To find a band gap of 2.10 eV, within 0.20 eV, among 14 crystals of 5 elements, we evaluate the candidates one at a time with HSE06 in VASP 6.6.1. The structures we use had previously been relaxed with a different method, r2SCAN. Each candidate's mean atomic mass is known in advance, as the following table shows.

```
candidate       structure  mean atomic mass (u)
Y2Sc4Al3InN10        C2/m                 34.67
BaSrHfTiO6           Pmmm                 54.73
NaLi2Lu3Rh3Sb3       Imm2                102.98
CuAgHgGeSe4          Ama2                 95.06
NaIn2CuTe2Se2          C2                 91.16
RbSrCO3F            P-6m2                 36.01
CsRbAgAuCl6         F-43m                 73.59
ZrCuAgHgS4            I-4                 73.93
BaSrZrTiO6          F-43m                 46.00
Al3InCu2Au2Te8         C2                108.60
Mg2CdHgSeS3          Amm2                 67.10
ZnAg2GeTe2Se2          P1                 95.86
YSc2AlInN5           Imm2                 39.07
BeCu2SiSeS3            Cm                 42.42
```

Among crystals of 5 elements, a higher mean atomic mass mostly goes with a smaller band gap, as earlier results show. The search uses this to pick candidates.

A calculation for CuAgHgGeSe4, the first candidate, yields 0.00 eV.

Since the value is too low, the search moves to BaSrHfTiO6, whose mean atomic mass is lower at 54.73 u. Its result is 3.81 eV.

The linear estimate from the two latest results points to a mean atomic mass near 72.83 u. The closest remaining candidate is CsRbAgAuCl6, at 73.59 u, which yields 0.00 eV.

From the last two results, a linear estimate places the target at a mean atomic mass of about 63.19 u. We choose Mg2CdHgSeS3, whose mean atomic mass of 67.10 u is nearest, and obtain 2.13 eV.

This crystal is the one the search looks for, so the search ends.